## Pressure as a means to set the volume per atom of Cu3Au4PdSn4 (C2/m)

At which pressure does the volume per atom of Cu3Au4PdSn4 (C2/m) reach 18.19 Å³, within 0.05 Å³? We answer this with r2SCAN calculations in the unnamed plane-wave code. The accessible settings are restricted to 0, 1.5, 3 and 6 GPa.

The run at 0 GPa returns 18.31 Å³. The value is too high. Since pressure lowers the volume per atom, the next setting is 3 GPa, which gives 17.82 Å³. Bracketed by 0 GPa and 3 GPa, the target calls for a run at 1.5 GPa, which yields 18.06 Å³. No available setting reaches the target of 18.19 Å³ within tolerance. The results for the neighbours 0 GPa and 1.5 GPa lie on either side, with 0 GPa closest at 18.31 Å³. A straight line between them meets the target at about 0.7 GPa.